**Worked example: the share of Sb replaced by As at which BiSbTe2Se (single layer) reaches a given formation energy**

Worked exercise: using r2SCAN in VASP 6.6.1, determine the share of Sb replaced by As for which the formation energy of BiSbTe2Se (single layer) equals -0.118 eV/atom to within 0.005 eV/atom. We are restricted to the settings 0, 33.3, 66.7 and 100 %, since runs are possible at these and at no others.

A first calculation at 66.7 % yields -0.144 eV/atom. This is too low, and a single run cannot tell us which way to go, so a second run is made at 0 %. It gives -0.215 eV/atom. A linear estimate from the last two runs puts the target at roughly 91 %. The nearest setting we can use is 100 %, and there the result is -0.120 eV/atom. This lies within the tolerance, so we are finished after three runs.